# Which of the crystals that contain phosphorus has the wanted minimum direct gap

The question is which of 12 crystals that contain phosphorus has a minimum direct gap of 2.376 eV, within 0.050 eV. I calculated the minimum direct gap with PBEsol in Elk 10.4.9, one candidate at a time. Before these calculations, the structures had been relaxed with r2SCAN, which is another method.

The table lists the mean atomic mass of each candidate, which was known beforehand:

```
candidate      structure  mean atomic mass (u)
B2SbP                R3m                  43.6
Al3InSbP3           Pmm2                  51.3
Al3SbAsP            P3m1                  51.4
GaP             wurtzite                  50.3
NbRuP       half-Heusler                  75.0
Al3InAs2P2          Pmm2                  50.9
GaIn3P4             Amm2                  67.3
BP                  R-3m                  20.9
InP             wurtzite                  72.9
Al4AsP3               Pm                  34.5
GaBP2                R3m                  35.6
SrMg2AsP            P3m1                  48.4
```

Earlier results for crystals that contain phosphorus show that a higher mean atomic mass mostly goes with a smaller minimum direct gap, so that's a useful guide for picking the next candidate. The first candidate is GaP, and its minimum direct gap comes out at 1.278 eV. The value falls short, so the search moves to a lower mean atomic mass. BP, with 20.9 u, comes out at 2.353 eV. This crystal fits 2.376 eV, which means the search is over after two runs.